We want to find the pressure at which LiSbS2 (Pmmm) has a density of 4.050 g/cm³, give or take 0.030 g/cm³. To find it, we run PET-OMat-S in UPET 0.3.1. We can only run the calculation at a fixed set of settings, namely 0, 2, 4 and 8 GPa.

The first run, at 0 GPa, gives 3.485 g/cm³. The current value is too low. It is known that pressure raises the density. Following that, the next setting is 2 GPa, with a result of 3.646 g/cm³. A straight line through the last two results hits the target at roughly 7.0 GPa. The nearest setting to that is 8 GPa, which gives 4.035 g/cm³. That meets the target of 4.050 g/cm³ within the tolerance. The search took three runs in total.

To keep track, the table below lists every run so far in the order it was carried out.

```
pressure (GPa)	density (g/cm³)
0	3.485
2	3.646
8	4.035
```